## Determination of the strain along [1-100] under uniaxial stress that gives ScVBr6 (P-31m) a prescribed transverse strain

The transverse strain of ScVBr6 (P-31m) depends on the strain along [1-100] under uniaxial stress. The setting at which it reaches 0.377 %, within 0.040 %, is located here by calculations with rVV10 in VASP 6.6.1. The available settings are restricted to -2, -1, +1 and +2 %, and no intermediate values can be computed.

Starting at +1 %, one obtains -0.169 %.
At this stage the result is too low. It is known that a crystal that is stretched in one direction usually shrinks across it, and the search therefore moves to -1 %, where the value is 0.216 %.
According to a straight line through the last two points, the target lies at about -1.8 %. Of the available settings, -2 % is nearest. It yields 0.397 %.
The target is reached at -2 %, with 0.397 %. A total of three runs was needed.